**Matching a target volume per atom within a set of crystals of space group R-3m**

We search 15 crystals of space group R-3m for one with a volume per atom of 10.00 Å³ to within 0.80 Å³, running r2SCAN+D3(BJ) calculations in GPAW one candidate at a time. Below, each candidate is listed with its mean atomic mass, which we already know.

\begin{tabular}{lr}
\hline
candidate & mean atomic mass (u) \\
\hline
O & 16 \\
CuO2 & 32 \\
In2Te3 & 122 \\
Li9PN2 & 10 \\
GeP & 52 \\
CdBr2 & 91 \\
AgBiF4 & 65 \\
CdI2 & 122 \\
LiHF2 & 11 \\
SiP & 30 \\
CsRbH2 & 55 \\
ScHO2 & 19 \\
GeSe2 & 77 \\
GaSe & 74 \\
SnP & 75 \\
\hline
\end{tabular}

Earlier results give us a hint for crystals of space group R-3m. Those whose mean atomic mass is higher mostly have a volume per atom that is larger, so we pick candidates with that in mind.

The first candidate is In2Te3, with a volume per atom of 30.55 Å³. We need to come down, so we try a lower mean atomic mass: CuO2 at 32 u, which gives 9.70 Å³. That meets the target of 10.00 Å³, and this crystal is the one we were after.